We want to find the biaxial strain in the (001) plane at which RbGaO2 (Fd-3m) has a volume per atom of 18.848 Å³, within 0.020 Å³. The runs are done with PET-OMat-S, using UPET. We should keep in mind that runs can only be made at the following settings: -2, -1, 0, +1 and +2 %.

At +2 %, the starting point, the result is 19.074 Å³. The value so far is too high. Since stretching a crystal usually gives it more volume, the next setting should lie on the side this indicates, and so we take 0 %, which gives 18.926 Å³. From a linear estimate based on the last two runs, the target should lie near -1.1 %. The run at -1 %, as close as the settings allow, gives 18.842 Å³. That meets the tolerance, and we can stop after three runs.